**Screening of crystals of space group P3m1 that contain sulfur by elastic constant C11**

Candidates: 11 crystals of space group P3m1 that contain sulfur. Wanted: an elastic constant C11 of 97.33 GPa, tolerance 2.00 GPa. The elastic constant C11 is computed candidate by candidate with PBE+D3(BJ) in GPAW.

Known formation energies from earlier calculations, listed by candidate:

| candidate | formation energy (eV/atom) |
|---|---|
| HfSeS | -1.5194 |
| In4Se3S | -0.5120 |
| Ga4Se3S | -0.5996 |
| Al4Se3S | -0.7121 |
| Al4TeSeS2 | -0.6428 |
| Ga3InSe2S2 | -0.6049 |
| Al4Te2SeS | -0.4804 |
| Hf3Se5S | -1.3952 |
| Al2SeS | -0.7788 |
| SiSeS | -0.5142 |
| Ga4TeSe2S | -0.5113 |

Known trend for crystals of space group P3m1 that contain sulfur: as formation energy rises, elastic constant C11 mostly falls. The choice of candidates follows this. The search starts with Hf3Se5S, which gives 125.81 GPa. That is too high. Next comes a crystal with a higher formation energy: Al2SeS, at -0.7788 eV/atom. It gives 101.62 GPa. Linear estimate from the last two results: formation energy of about -0.6695 eV/atom. Nearest remaining candidate: Al4TeSeS2, -0.6428 eV/atom. Result: 95.07 GPa. Linear estimate: formation energy about -0.6897 eV/atom. Closest left: Al4Se3S, at -0.7121 eV/atom. Value: 96.55 GPa. This crystal fits. The search is complete after four runs.